### Screening crystals of the Cu3Au type for maximum atomic spin moment

Calculations with LDA in SIESTA 5.4.2, done one candidate at a time, are used to find which of 9 crystals of the Cu3Au type has a maximum atomic spin moment of 2.91 μB within 0.10 μB. All structures were first relaxed with PBE.

Known values of the density of states near the Fermi level from earlier calculations are collected for all candidates here.

| candidate | DOS within 0.2 eV of the Fermi level (states/eV per atom) |
|---|---|
| FePd3 | 0.87 |
| FePt3 | 1.17 |
| Ni3Pt | 1.76 |
| FeCo3 | 1.23 |
| VAg3 | 0.74 |
| FeNi3 | 0.78 |
| NiPt3 | 1.69 |
| VPt3 | 1.15 |
| VPd3 | 1.21 |

Earlier results for crystals of the Cu3Au type show that those with a higher density of states near the Fermi level mostly have a smaller maximum atomic spin moment. This guides the choice among the candidates. VPd3 comes first. Its maximum atomic spin moment is 1.43 μB. The value is below the target. A candidate with a lower density of states near the Fermi level, VAg3 at 0.74 states/eV per atom, gives 2.81 μB. With this result, the crystal sought has been found, and the search stops after two runs.